Calculations with rev-vdW-DF2 in VASP 6.6.1 were used to establish the share of Bi replaced by Sb at which Bi6Te3Se4S2 (P-1) attained a volume per atom of 29.7 Å³, with a tolerance of 0.1 Å³. The grid of settings comprised 0, 33.3, 50, 83.3 and 100 % only.

The first run, at 100 %, gave 28.3 Å³.

Since the result from the extreme setting used first was too low, all remaining candidates lay on one side of it. The run with 50 % followed and yielded 29.3 Å³.

A linear estimate from the last two runs placed the target near 30 %, so the next run was made at 33.3 %, the closest available setting. It gave 29.7 Å³.

This agreed with the target of 29.7 Å³ within the tolerance, and no more runs were needed after three runs.